How the pressure can be chosen to give Ba2TaBiO6 (P4/mmm) a set lattice parameter c

For Ba2TaBiO6 (P4/mmm), we look for the pressure that brings the lattice parameter c to 8.469 Å, allowing a deviation of 0.008 Å, and we do so by running PBEsol calculations in ABINIT 10.8.3. The calculations, however, can be carried out only at 0, 2.5, 5 and 7.5 GPa, so any answer has to come from among these settings.

We begin at 0 GPa, where the calculation yields 8.577 Å. We know that pressure usually shortens the lattice parameters. With the current value too high, this points us toward 5 GPa, and the run there gives 8.464 Å. The result therefore lies close enough to the target of 8.469 Å, and we stop after two runs.